### Which of the crystals of space group P-3m1 has the wanted density

The task: among 9 crystals of space group P-3m1, find a crystal with a density of 6.54 g/cm³, within 0.30 g/cm³. UPET with PET-OMAD-S calculates one candidate after another. Each candidate comes with a known mean atomic mass, as listed below:

```
candidate	mean atomic mass (u)
TiSiO4	23
NaLiCu2Te2	69
GaIn2P3	65
Ba3P2S8	56
ZrCu2Sb2	92
LaIn2N3	68
RbAu3Se2	139
TiTa	114
Hf2AlRu3	115
```

Among crystals of space group P-3m1, a higher mean atomic mass mostly goes with a higher density, as earlier results show. The search uses this to choose its candidates.

The search starts with TiSiO4, whose density comes out as 1.92 g/cm³. The result lies below the target. We therefore turn to NaLiCu2Te2, whose mean atomic mass of 69 u is higher, and obtain 5.56 g/cm³. A linear estimate from the last two results points to a mean atomic mass near 81 u. The closest remaining candidate is ZrCu2Sb2 (92 u), which yields 7.60 g/cm³. The results collected so far and the rule behind the search point to a mean atomic mass between 69 u and 92 u. The untried candidates do not reach into this window, so the search closes without a find. Of the crystals computed, NaLiCu2Te2 comes closest, with 5.56 g/cm³.